Problem: at which pressure does the density of TaCo6Mo (P4/mmm) reach 11.55 g/cm³, within 0.02 g/cm³? We answer this with PET-OMat-S calculations in UPET. Calculations are available only at the following settings: 0, 2.5, 5, 7.5 and 10 GPa.

We begin at 0 GPa and obtain 11.13 g/cm³. Physics tells us that pressure raises the density. With the current value too low, the search moves to 5 GPa, which gives 11.37 g/cm³. The direction was right, the distance too short. Going on to 10 GPa yields 11.59 g/cm³. The target lies between the results at 5 GPa and 10 GPa, so we try 7.5 GPa, which lies between them. It gives 11.49 g/cm³. The settings 7.5 GPa and 10 GPa are neighbours, and the target of 11.55 g/cm³ lies between their results, yet neither result is close enough. The nearer one is 10 GPa, with 11.59 g/cm³. A straight line between the two results reaches the target at about 9.0 GPa.